For AlN (rock salt), the ionisation energy is to be brought to 4.886 eV, within 0.008 eV, by choice of thickness of a film with (001) faces. Each run is a calculation with PBE in GPAW 26.7.0. The set of settings for which results can be obtained is limited to 4, 6.1, 8.1 and 10.1 Å.

Starting at 10.1 Å gives 4.810 eV.

The first run used a setting at one end of the range, and its value was too low. Only settings on one side remain, so the next run uses 6.1 Å. It gives 4.891 eV. This meets the target 4.886 eV within the tolerance. The search ends, having taken two runs.